Biaxial strain in the (001) plane required for a target density of Si3Ge4Sn (Amm2)

Calculations with r2SCAN in GPAW determine the biaxial strain in the (001) plane at which the density of Si3Ge4Sn (Amm2) comes to 4.50 g/cm³, within 0.01 g/cm³. The accessible settings are limited to -1.2, 0, +1.2 and +2.4 %.

At 0 %, the first result is 4.43 g/cm³. The value so far is too low. Since stretching a crystal usually lowers its density, the next setting is −1.2 %, which gives 4.50 g/cm³. The target 4.50 g/cm³ is met within the tolerance, which ends the search after two runs.